The task is to find the share of Zn replaced by Mg at which ZnO (zinc blende) has a band gap of 0.63 eV, to within 0.10 eV. The band gap is calculated with PBEsol in VASP 6.6.1. The available settings are 0, 25, 50, 75 and 100 %, and no other values can be run.

We start at 50 %. The result is 1.88 eV. Since the result is too high and one point alone does not give a direction, a second run follows at 0 %. The result is 0.58 eV. Since this value lies within the tolerance, no further run is needed.